To answer at which share of Cd replaced by Mg the lattice parameter b of Cd3Se2S (Cmc2_1) reaches 7.262 Å within 0.010 Å, runs with r2SCAN in VASP 6.6.1 are carried out. Within this work, runs are possible at 0, 33.3, 66.7, 83.3 and 100 % and at no other settings.

With 33.3 % as the first setting, the result is 7.334 Å. This is too high, and a single run does not show which way to go, so a second run is made at 0 %. It gives 7.417 Å. According to a linear estimate from the last two runs, the target lies near 62 %. The closest available setting, 66.7 %, gives 7.262 Å. Here the tolerance is met, and the search stops after three runs in total.

In the table below, the runs described above appear in the order in which they were carried out.

| share replaced (%) | b (Å) |
|---|---|
| 33.3 | 7.334 |
| 0 | 7.417 |
| 66.7 | 7.262 |